Screening crystals that contain titanium for a target longitudinal speed of sound

Calculations with PET-MAD-S 1.6 in UPET are run on 12 crystals that contain titanium in turn. The aim is a longitudinal speed of sound of 5.7 km/s. The tolerance is 0.1 km/s.

Each candidate has a mean nearest-neighbour distance from earlier calculations. These values are collected in the following table.

```
candidate    structure  mean nearest-neighbour distance (Å)
Ti4AlSbC2        P-6m2                                2.321
Ti2WMoC4          C2/m                                2.160
Hf2Ti3C5          R-3m                                2.225
ZrTiTa4Si12         P2                                2.549
TiWO5           Pmn2_1                                1.798
HfTiCN          P4/mmm                                2.216
Ti4AlInN2        P-6m2                                2.290
TiNbCN            C2/m                                2.164
Ti7NbS8          P-6m2                                2.487
TiW2Si5Ge         I4mm                                2.615
TiNbGe4           F222                                2.628
TiCu4Ru          F-43m                                2.497
```

Earlier results cover crystals that contain titanium. They show that a larger mean nearest-neighbour distance mostly comes with a lower longitudinal speed of sound. The workflow uses this to pick candidates.

1. The search begins with Ti4AlSbC2, which gives a longitudinal speed of sound of 7.1 km/s.
2. Since the value is too high, the next crystal needs a larger mean nearest-neighbour distance. TiNbGe4 has a mean nearest-neighbour distance of 2.628 Å. Its calculated value is 5.7 km/s.

This is the crystal the search was looking for. It was found after two runs.